Candidates are drawn from 13 crystals that contain tin, and for each in turn the longitudinal speed of sound is calculated with PET-OMat-S in UPET. The aim is a value of 4.960 km/s, within 0.100 km/s. For all candidates the mean atomic mass is available in advance:

```
candidate	structure	mean atomic mass (u)
GeSnAsP	Cm	74.31
Al2AgSn2Sb	P-6m2	86.84
Si8GeSnC2	Cm	36.67
Si3Ge3Sn2	Pm	67.45
Si8GeSn3	P31m	54.45
MgSnS2	P4/mmm	51.78
Si3Sn2C3	Cm	44.71
SnC	rock salt	65.36
Sn4Te2SeS	P2/m	105.13
Ru3Sn2	R-3m	108.13
Ca2GeSn	Amm2	67.87
Ge4SnC	Cm	70.21
LaYRh6Sn4	P6/mmm	110.01
```

In earlier results for crystals that contain tin, those with a higher mean atomic mass have mostly shown a lower longitudinal speed of sound. The search makes use of this. Starting with SnC, one obtains 5.932 km/s. With the result above the target, Al2AgSn2Sb follows, having a mean atomic mass of 86.84 u, which is higher. Its result is 3.155 km/s. A linear estimate from the last two results places the target near a mean atomic mass of 72.88 u. The closest remaining candidate is GeSnAsP, at 74.31 u, which yields 3.988 km/s. With the result below the target, Si3Ge3Sn2 follows, having a mean atomic mass of 67.45 u, which is lower. Its result is 4.918 km/s. This crystal meets the target within the tolerance and is the one sought, found after four runs.